Calculations with PBE in Quantum ESPRESSO are used to locate the pressure at which the volume per atom of Rh (fcc) equals 13.63 Å³ to within 0.02 Å³. Runs are available only at 0, 2.5, 5, 7.5 and 10 GPa.

We begin at 2.5 GPa and obtain 13.95 Å³. Because pressure lowers the volume per atom, a value that is too high calls for a move toward 7.5 GPa. That run gives 13.70 Å³. A straight line through the last two runs reaches the target at about 8.9 GPa. The nearest available setting, 10 GPa, gives 13.59 Å³. The target of 13.63 Å³ lies between the results for the neighbouring settings 7.5 GPa and 10 GPa, but neither is within the tolerance. The closest is 10 GPa, with 13.59 Å³. A straight line between the two results reaches the target at about 9.1 GPa.